The aim was to find the strain along [0001] under uniaxial stress at which the volume per atom of SiC (P6_3mc) reached 10.27 Å³, within 0.02 Å³. This was answered with PBEsol calculations in GPAW 26.7.0. Runs were possible only at the following settings: -1.5, 0, +1.5 and +3 %.

The run at +3 % came first and gave 10.65 Å³.

Because stretching a crystal usually gives it more volume and the value so far was too high, the setting 0 % was tried next. It gave 10.39 Å³.

A straight line through the last two runs reached the target at about −1.4 %. The nearest setting available, −1.5 %, gave 10.27 Å³.

This was close enough to 10.27 Å³, and the search was closed after three runs.